The following runs, performed with PET-MAD-S 1.6 in UPET, seek the biaxial strain in the (001) plane that brings the density of CoSi2 (fluorite) to 5.041 g/cm³, with a tolerance of 0.006 g/cm³. Calculations are available only at the following settings: -1.6, -0.8, 0, +0.8 and +1.6 %.

The first run, at +0.8 %, gives 5.082 g/cm³. So far the result is too high. It is known that stretching a crystal usually lowers its density. The search therefore moves to +1.6 %, which yields 5.045 g/cm³. This is close enough to the target of 5.041 g/cm³ to satisfy the tolerance. The search therefore ends, having required two runs.